### Adjusting the volume per atom of K2TeO3 (P-3) by share of K replaced by Na

We want to find the share of K replaced by Na at which the volume per atom of K2TeO3 (P-3) comes to 18.63 Å³, to within 0.30 Å³, and use MACE-MPA-0 calculations in MACE 0.3.16 for this purpose. It is worth keeping in mind that the runs are limited to a fixed set of settings, namely 0, 25, 50, 75 and 100 %.

At 100 %, the starting point, the result is 15.72 Å³. Since the first run, made at the end of the range, gave a value that was too low, every setting that could raise it lies on the same side. We take 75 % next and find 16.83 Å³. From a straight line through the two latest points, the target should lie near 34 %. The closest setting available, 25 %, yields 19.22 Å³. Since the results at 25 % and 75 % bracket the target, we choose 50 %, which lies between them, and obtain 18.44 Å³. This is within the tolerance of the target, so the search ends here.